A target lattice parameter a of 4.1373 Å for AlN (rock salt), within 0.0090 Å, is approached by varying the share of Al replaced by Ga, with each run computed using PBEsol in Quantum ESPRESSO. Calculations were restricted to 0, 25, 50, 75 and 100 %.

At 75 %, a value of 4.1830 Å is obtained. A value above the target is obtained, so a second point is required to establish the trend. At 100 %, 4.2206 Å results.

From a straight line through the two most recent results, the target is expected at about 45 %. At 50 %, the nearest available setting, 4.1423 Å is obtained. The tolerance is therefore satisfied, and the search was completed after three runs.